Solution: choosing the biaxial strain in the (0001) plane that gives Li3P (P6_3/mmc) its wanted density

For Li3P (P6_3/mmc), find the biaxial strain in the (0001) plane at which the density comes to 1.415 g/cm³ within 0.004 g/cm³. Each run is a calculation with r2SCAN in the unnamed plane-wave code. Only the following settings are available: 0, +1, +2 and +3 %.

A first calculation at +3 % yields 1.387 g/cm³. The value so far is too low. Since stretching a crystal usually lowers its density, the next setting is +1 %, which gives 1.442 g/cm³. A straight line through the last two runs reaches the target at about +2.0 %. The nearest available setting is +2 %, which gives 1.414 g/cm³. The search therefore ends here, after three runs, with a result close enough to 1.415 g/cm³.

For reference, here are all the runs in the sequence in which they were made.

| strain (%) | density (g/cm³) |
|---|---|
| 3 | 1.387 |
| 1 | 1.442 |
| 2 | 1.414 |